# Selection of crystals of three elements by mean nearest-neighbour distance

For 14 crystals of three elements, the mean nearest-neighbour distance is calculated successively with vdW-DF-C09 in SIESTA 5.4.2 until one is found with a value of 2.4124 Å, within 0.0300 Å. The following table lists the candidates together with their mean atomic mass, which is already known.

```
candidate  structure  mean atomic mass (u)
Sc3ZnO         Pm-3m                 43.25
TaNbW4          Cmmm                168.20
TaNbW4          Cmme                168.20
In2SbN         P-4m2                 91.35
HfSeS          P-3m1                 96.51
LiCoO2          R-3m                 24.47
LiTaO3           R3c                 47.18
VMoO5           I4mm                 32.41
MgCdTe2          R3m                 97.98
Zn2CdO3           Cm                 48.53
SnPb4S5         R-3m                110.78
KTaO3            R3m                 53.61
Ge4Sn7C3         R3m                 82.68
GaAgO2          R-3m                 52.40
```

For crystals of three elements, the mean atomic mass and the mean nearest-neighbour distance have been found to rise together in most cases, which informs the selection of the next candidate. The first calculation concerns HfSeS and yields a mean nearest-neighbour distance of 2.6062 Å. This result is too high, so a crystal with a lower mean atomic mass is taken next: KTaO3, whose mean atomic mass is 53.61 u. It gives 2.1551 Å. A straight line through the last two results places the target at a mean atomic mass of about 78.08 u. Among the remaining candidates, Ge4Sn7C3 comes nearest, with 82.68 u, and gives 2.4084 Å. The result matches the target of 2.4124 Å, so this crystal is the one sought, found after three runs.